The task is to find the pressure at which the density of LaCrAsO (P4/nmm) reaches 6.728 g/cm³, within 0.020 g/cm³. This is answered by calculations with PET-OMat-S in UPET. Runs are possible at 0, 1.5, 3 and 4.5 GPa, and at no intermediate or other setting.

The search begins at 1.5 GPa, where the result is 6.452 g/cm³.

It is known that pressure raises the density. As the value so far is too low, the next setting lies on the side this indicates, and the run at 4.5 GPa gives 6.717 g/cm³.

The target is thus met within the tolerance, and the search concludes after two runs.